Target: a lattice parameter a of 5.467 Å ± 0.001 Å for AlP (zinc blende). Setting varied: share of Al replaced by Ga. Method: PET-MAD-S 1.6 in UPET. Runs are available only at 0, 25, 50, 75 and 100 %.

A first calculation at 75 % yields 5.457 Å.

The result is below the target. To learn the direction, a run at 25 % follows, which gives 5.469 Å.

Since the runs at 25 % and 75 % bracket the target, 50 % is tried next and gives 5.463 Å.

No setting meets the target. The neighbours 25 % and 50 % bracket 5.467 Å without either falling within the tolerance. 25 % comes closest, at 5.469 Å, and linear interpolation places the target near 33 %.